The aim was to find the biaxial strain in the (001) plane for which CsCl (rock salt) has a minimum direct gap of 4.967 eV, to a tolerance of 0.010 eV. Calculations were carried out with PBEsol+SOC in Quantum ESPRESSO. Runs are available at -2, -1, 0, +1 and +2 % and at no other settings.

An initial calculation at -1 % returned 4.936 eV. The value is too low, and one point alone does not indicate the direction of the trend. A second run at +1 % gave 4.839 eV.

A linear estimate based on the last two runs places the target near -1.6 %. We therefore calculated at -2 %, the closest available setting, and obtained 4.968 eV. The result is within the tolerance, and no further runs were needed. In total the search took three runs.